## Screening of crystals of space group P31m that contain nitrogen by Young's modulus

The aim was to find which of 8 crystals of space group P31m that contain nitrogen had a Young's modulus of 146 GPa, within 3 GPa. The Young's modulus was calculated with PET-OMat-S in UPET 0.3.1 for one candidate at a time. Values of the mean nearest-neighbour distance for each candidate were available from earlier calculations and are listed in the following table.

```
candidate   mean nearest-neighbour distance (Å)
Sc2Al3InN6                                 1.96
Y3AlIn2N6                                  2.09
Al2GaIn3N6                                 1.98
Al2GaB3N6                                  1.65
Al6AsP2N3                                  2.05
ScIn5N6                                    2.15
Sc2Ga3InN6                                 2.01
Ga6P5N                                     2.21
```

Earlier work on crystals of space group P31m that contain nitrogen had shown a general tendency for a larger mean nearest-neighbour distance to accompany a lower Young's modulus, and the search followed this tendency.

1. The first candidate was Y3AlIn2N6, whose Young's modulus came out as 120 GPa.
2. As the value fell short of the target, the next candidate was Sc2Ga3InN6, whose mean nearest-neighbour distance was smaller at 2.01 Å. The result was 163 GPa.
3. A linear estimate based on the last two results gave a mean nearest-neighbour distance of about 2.04 Å. The candidate Al6AsP2N3, with 2.05 Å, was closest and resulted in 146 GPa.

This result identified the crystal that had been sought, after three runs.